To identify a crystal with an effective hole mass of 2.1 mₑ (tolerance 0.1 mₑ) among 9 crystals of three elements, candidates were calculated sequentially with GLLB-SC in GPAW. The crystal structures had been relaxed with PBEsol before these calculations.

Values of minimum direct gap for each candidate, from earlier calculations, are listed below.

```
candidate     structure  minimum direct gap (eV)
Zn2CdS3            P3m1                    2.853
ZrTiS4              I-4                    3.218
AlGa5P6              Cm                    2.863
Al3GaSb4          P-4m2                    1.510
Ti3GeO8            P2/m                    3.562
TiPdSn     half-Heusler                    1.401
GaBP2              P3m1                    1.434
ZnSiAs2           I-42d                    1.948
Al3InN4            P3m1                    2.652
```

The selection uses a trend from earlier results for crystals of three elements: where the minimum direct gap is larger, the effective hole mass is mostly larger.

1. Starting with TiPdSn, the result is 0.7 mₑ.
2. Since the value is below the target, AlGa5P6 is chosen next for its larger minimum direct gap of 2.863 eV. It yields 0.3 mₑ.
3. AlGa5P6 moved the result away from the target. The minimum direct gap is evidently an incomplete guide, and the search continues. Since the value is below the target, Ti3GeO8 is chosen next for its larger minimum direct gap of 3.562 eV. It yields 2.1 mₑ.

The crystal therefore matches the target, and no further candidates are needed.